Choosing the biaxial strain in its plane for a wanted work function of NbCoTe2 (single layer)

Target: a work function of 4.381 eV for NbCoTe2 (single layer), within 0.004 eV. The biaxial strain in its plane is varied in PBEsol runs with VASP 6.6.1. Calculations can be done at -2, -1, 0, +1 and +2 % and at no other settings.

A first run at 0 % yields 4.423 eV. This is above the target. With a single run the direction is unclear, so +2 % is tried next: 4.538 eV. Drawing a straight line through the last two results puts the target near -0.7 %. The closest available setting is -1 %, which gives 4.382 eV. This meets the target of 4.381 eV within tolerance, and no further runs are needed.